Among 14 crystals that contain tin, a crystal with a minimum direct gap of 1.455 eV, within 0.040 eV, is sought. Calculations with LDA in Elk are carried out for one candidate after another. Prior to these calculations, all structures were relaxed with r2SCAN+D3(BJ). Below, the mean atomic mass, already known for every candidate, is listed.

| candidate | structure | mean atomic mass (u) |
|---|---|---|
| SnCl4 | P-43m | 52.1 |
| HfSnSe4 | P-3m1 | 102.2 |
| SnBr4 | P-43m | 87.7 |
| SnS2 | P6_3mc | 60.9 |
| ZrSnSe2S2 | P3m1 | 72.0 |
| SnI4 | P-43m | 125.3 |
| SnPbBr6 | P312 | 100.7 |
| PtSn2Se2S4 | C2/m | 79.9 |
| SnSeS | P6_3mc | 76.6 |
| SnS2 | Ibam | 60.9 |
| SnSe2 | Ibam | 92.2 |
| Sn3Se4S2 | P-3m1 | 81.8 |
| SnS2 | CdI2 type | 60.9 |
| HfSnS4 | P-3m1 | 70.9 |

Among crystals that contain tin, a higher mean atomic mass has mostly been found together with a smaller minimum direct gap in earlier results, and the selection was guided accordingly.

1. The first candidate is SnSeS, and its minimum direct gap comes out as 0.896 eV.
2. Since the value is too low, a candidate with a lower mean atomic mass is chosen. SnCl4 (52.1 u) gives 2.639 eV.
3. A straight line through the last two results puts the target at a mean atomic mass of about 68.7 u. Of the remaining candidates, HfSnS4 comes closest (70.9 u), and it gives 1.534 eV.
4. The straight line through the two latest results indicates a mean atomic mass of about 72.2 u. Among those left, ZrSnSe2S2, at 72.0 u, is nearest. It yields 1.128 eV.

Outcome of the search: no match found. The interval from 70.9 u to 72.0 u in mean atomic mass was pointed to by the data and by the selection rule, and no untried candidate is located there. The closest value, 1.534 eV, belongs to HfSnS4.